### Identifying a crystal with the required Young's modulus from among crystals that contain indium

We require a crystal, from 13 crystals that contain indium, whose Young's modulus is 95.87 GPa (tolerance 10.00 GPa). Each candidate is calculated in turn with UPET at the PET-OMAD-S level. For each candidate, the formation energy from previous calculations is tabulated below.

| candidate | formation energy (eV/atom) |
|---|---|
| Ga2In3N5 (R3m) | -0.1797 |
| Sc5In2N7 (Immm) | -1.4151 |
| Ga4In2As3P3 (Cm) | -0.2812 |
| Y2Sc2InN5 (I4/mmm) | -1.4939 |
| Al2In4SbAs5 (Cm) | -0.2302 |
| Sc3Ga2InN6 (C2/c) | -1.0272 |
| InMo3Te3 (P6_3/m) | -0.2102 |
| Li2InAs (P4/mmm) | -0.3785 |
| Al3Ga3In2N8 (Pm) | -0.7334 |
| Sc4AlInN6 (Cmmm) | -1.5071 |
| In2PdPt (C2/m) | -0.3392 |
| GaIn4BP6 (Cm) | -0.1074 |
| GaIn2Sb3 (Imm2) | -0.0845 |

For crystals that contain indium, previous results indicate that the Young's modulus is mostly lower where the formation energy is higher. The choice of the next candidate follows this trend.

The first candidate is GaIn2Sb3, with a Young's modulus of 56.79 GPa.

Next comes Ga4In2As3P3, chosen for its lower formation energy of -0.2812 eV/atom because the last result was too low, and it yields 89.36 GPa.

This crystal fits the target, and the search stops here.